### Na2Pb2I3Cl3 (P-4m2) with the pressure varied to match a required density

Task: find the pressure that gave Na2Pb2I3Cl3 (P-4m2) a density of 3.72 g/cm³, to within 0.03 g/cm³. The calculations were done with PET-OMat-S+D3(BJ) in UPET. Runs could be carried out only at 0, 0.5, 1 and 2 GPa, so the search was restricted to these settings.

The search started with a run at 2 GPa, which gave 4.21 g/cm³. Given a value that was too high, and given that pressure raises the density, the search moved to 0.5 GPa. The calculation returned 3.94 g/cm³.

The result had moved towards the target without reaching it, so 0 GPa was tried next, with 3.71 g/cm³ as the result. The value was within the tolerance of the target, which ended the search. An interpolation between the runs placed the exact value of 3.72 g/cm³ at about 0.022 GPa.